### Target mean nearest-neighbour distance: a search across crystals of three elements

I looked for a crystal among 11 crystals of three elements with a mean nearest-neighbour distance of 2.27 Å, within 0.03 Å, calculating the mean nearest-neighbour distance for one candidate at a time with PET-MAD-S 1.6 in UPET.

For all candidates, the mean atomic mass is known beforehand. The values are listed below.

| candidate | mean atomic mass (u) |
|---|---|
| ZrInN2 (P4/nmm) | 58.51 |
| ZrGe3O8 (P-4m2) | 36.43 |
| GePb2C (R3m) | 124.76 |
| Ti3SnO8 (Immm) | 32.53 |
| Zr3TeS2 (R32) | 77.57 |
| MgZnO2 (Cm) | 30.42 |
| LiAg5Ge2 (Pm) | 86.44 |
| TaVS5 (P2/m) | 56.03 |
| Ga3InAs4 (P3m1) | 77.96 |
| Ta3Nb3Al2 (Pmm2) | 109.44 |
| Sr2HN (R-3m) | 47.56 |

I picked the next candidate using a trend seen in earlier results for crystals of three elements, where those with a higher mean atomic mass mostly also have a larger mean nearest-neighbour distance.

For the first candidate, Ti3SnO8, the calculation gives 1.96 Å. To raise the result, I turned to ZrInN2, which has a higher mean atomic mass of 58.51 u. Its result is 2.29 Å. The search therefore ends here, with this crystal as the one sought.